Among 9 crystals that contain fluorine, we seek a minimum direct gap of 4.63 eV, within 0.30 eV. Each trial is one HSE06 calculation in VASP. Before these calculations, the crystal structures were relaxed with r2SCAN. For each candidate, the mean atomic mass is given:

```json
[
  {"candidate": "TiTl2F6", "structure": "P-3m1", "mean atomic mass (u)": 63.4},
  {"candidate": "Sc2In2P3F3", "structure": "C2", "mean atomic mass (u)": 46.9},
  {"candidate": "MgF2", "structure": "rutile", "mean atomic mass (u)": 20.8},
  {"candidate": "Na3YF6", "structure": "Fm-3m", "mean atomic mass (u)": 27.2},
  {"candidate": "BeF2", "structure": "P6_222", "mean atomic mass (u)": 15.7},
  {"candidate": "TiSnF6", "structure": "Fm-3m", "mean atomic mass (u)": 35.1},
  {"candidate": "Cs2ZrZn3F12", "structure": "R-3m", "mean atomic mass (u)": 43.4},
  {"candidate": "KBe2BO3F2", "structure": "R32", "mean atomic mass (u)": 17.1},
  {"candidate": "SrCuTeF", "structure": "P4/nmm", "mean atomic mass (u)": 74.4}
]
```

For crystals that contain fluorine, earlier results show that those with a higher mean atomic mass mostly have a smaller minimum direct gap, so the choice follows mean atomic mass.

Calculating BeF2 first yields a minimum direct gap of 10.50 eV.

Too high, so the next pick has a higher mean atomic mass: Sc2In2P3F3, 46.9 u, giving 1.32 eV.

A linear estimate places the target at about 35.7 u in mean atomic mass. Of the remaining crystals, TiSnF6 (35.1 u) is nearest. Result: 3.80 eV.

A straight line through the last two results puts the target at a mean atomic mass of about 31.2 u. Of the crystals left, Na3YF6 comes nearest (27.2 u), and it gives 7.33 eV.

The results so far and the rule guiding the search place the mean atomic mass of the wanted crystal between 27.2 u and 35.1 u. No untried candidate lies in this range, so the search ends without a match. The closest result was that of TiSnF6, at 3.80 eV.